Screening of crystals of three elements for a target effective hole mass

PBE calculations in GPAW with local orbitals are used to identify, among 11 crystals of three elements, a crystal whose effective hole mass equals 0.486 mₑ within 0.050 mₑ. One candidate is calculated at a time.

Earlier calculations provide the band gap of every candidate, and these values are collected below.

```json
[
  {"candidate": "Pb4Te3Se (P3m1)", "band gap (eV)": 1.06},
  {"candidate": "Bi3AsO7 (P-1)", "band gap (eV)": 1.96},
  {"candidate": "Bi3PO7 (P-1)", "band gap (eV)": 2.10},
  {"candidate": "Cd2P2O7 (C2/m)", "band gap (eV)": 2.78},
  {"candidate": "HfTiS4 (Pc)", "band gap (eV)": 0.35},
  {"candidate": "SnTeO4 (Cmmm)", "band gap (eV)": 0.52},
  {"candidate": "Mg5Te3Se2 (Cm)", "band gap (eV)": 1.89},
  {"candidate": "BiSbO4 (I4_1/a)", "band gap (eV)": 2.17},
  {"candidate": "Cu3BiS3 (P2_12_12_1)", "band gap (eV)": 0.61},
  {"candidate": "WPbO4 (P2_1/c)", "band gap (eV)": 2.50},
  {"candidate": "Mg2TeS (P-4m2)", "band gap (eV)": 1.67}
]
```

Among crystals of three elements, a larger effective hole mass has mostly been found together with a larger band gap in earlier work. The selection is guided accordingly. WPbO4 is calculated first and gives 0.760 mₑ. Since this result is too high, a crystal with a smaller band gap is selected next: Bi3PO7, with 2.10 eV, which gives 1.571 mₑ. Contrary to expectation, the result for Bi3PO7 departs further from the target. The band gap thus provides only a partial guide, and the search goes on. As the result is too high, SnTeO4 is calculated next, its band gap of 0.52 eV being smaller. It yields 0.595 mₑ. A smaller band gap is sought next because the value is too high, and HfTiS4, with a band gap of 0.35 eV, gives 0.460 mₑ. The search ends with HfTiS4, whose value of 0.460 mₑ lies within the tolerance. Four runs were performed in total.